How the biaxial strain in the (100) plane must be set to reach the wanted volume per atom in LaYAl2O6 (I-42m)

Find the biaxial strain in the (100) plane that brings the volume per atom of LaYAl2O6 (I-42m) to 10.96 Å³ within 0.02 Å³. Calculations use PET-OMAD-S in UPET. Only 0, +1, +2 and +3 % may be used as settings for the runs.

The first run, at 0 %, gives 10.54 Å³. So far the result is too low, and stretching a crystal usually gives it more volume. This points to +1 %, where we obtain 10.68 Å³.

A straight line through the last two runs reaches the target at about +3.0 %. The nearest available setting is +3 %, which gives 10.97 Å³. That is close enough to the target, so we stop here.